For Al4CoNiPt2 (I4mm), the biaxial strain in the (001) plane is sought that yields a net spin moment per atom of 0.100 μB, with a tolerance of 0.005 μB. Answers are obtained from PBEsol calculations carried out with GPAW 26.7.0. The set of settings at which runs were possible comprises -2, -1, 0, +1 and +2 % and no others.

We begin at 0 %, which gives 0.074 μB. The value lies below the target. To establish the direction of change, a second run at +1 % is made, giving 0.087 μB. A straight line through the last two runs reaches the target at approximately +2.0 %. The nearest available setting, +2 %, gives 0.101 μB. The result agrees with the target of 0.100 μB within the tolerance, which concludes the search.